Finding a target minimum direct gap among crystals that contain silicon

This search goes through 14 crystals that contain silicon, calculating the minimum direct gap of each in turn with revTPSS in VASP, until one reaches 5.83 eV within 0.20 eV. Prior to these calculations, PBE was used to relax the structures. Each candidate's mean atomic mass is known in advance and listed below.

| candidate | mean atomic mass (u) |
|---|---|
| SiSn (zinc blende) | 73.40 |
| HfSi3O8 (Cmmm) | 32.56 |
| Si3N4 (P6_3/m) | 20.04 |
| SiO2 (P4_12_12) | 20.03 |
| SiO2 (Ima2) | 20.03 |
| SiGe2Sn3N8 (Pm) | 45.82 |
| Si3Ge (Cmcm) | 39.22 |
| WSiO5 (I4mm) | 41.70 |
| Si9Ge5 (R3m) | 43.99 |
| SiGe2PbO8 (C2) | 42.38 |
| Si7Sn (Pmm2) | 39.41 |
| SiC (R3m) | 20.05 |
| Y2Si2O7 (C2/m) | 31.45 |
| TaInSi2O8 (I-4m2) | 39.99 |

The choice is guided by earlier results for crystals that contain silicon: where the mean atomic mass is higher, the minimum direct gap is mostly smaller.

1. First up: Si7Sn, with a minimum direct gap of 0.38 eV.
2. Too low. Turning to a lower mean atomic mass, the next candidate is SiO2 (P4_12_12) (20.03 u), which gives 5.85 eV.

This crystal is the one sought, matching 5.83 eV. The search ends after two runs.